The share of S replaced by Se at which the lattice parameter a of AlAgS2 (P3m1) reaches 3.5534 Å within 0.0030 Å is sought. It is determined by r2SCAN+rVV10 calculations with the unnamed plane-wave code. Calculations can be carried out only at 0, 5.56, 12.5 and 25 %.

The calculation at 5.56 % yields 3.5127 Å.

Too low. A second run at 0 % is needed to establish the direction and gives 3.5009 Å.

Linear estimation from the last two runs gives about 24.7 %. The run is made at 25 %, the closest available, with the result 3.5527 Å.

This result lies within the tolerance of the target value, so no further runs were made.